For Mg2ZnO3 (I4/mmm), the question was at which biaxial strain in the (001) plane its volume per atom would equal 9.71 Å³, to within 0.02 Å³. Runs with SevenNet-0 in SevenNet were made to answer it. The calculations were restricted to the settings -1.6, -0.8, 0, +0.8 and +1.6 %, and no other values were accessible.

A first run was made at +0.8 % and gave 9.92 Å³.
The result up to this point had been too high. As stretching a crystal usually gives it more volume, -0.8 % lay on the side that should correct this, and it gave 9.74 Å³.
The last step had gone the right way but not far enough, so the next run was made further on, at -1.6 %. It gave 9.66 Å³.
For -1.6 % and -0.8 %, two neighbouring settings, the results enclosed the target of 9.71 Å³ without either coming within the tolerance. I therefore recorded -0.8 % as the closest, with 9.74 Å³. Along a straight line between the two results, the target was reached at about -1.10 %.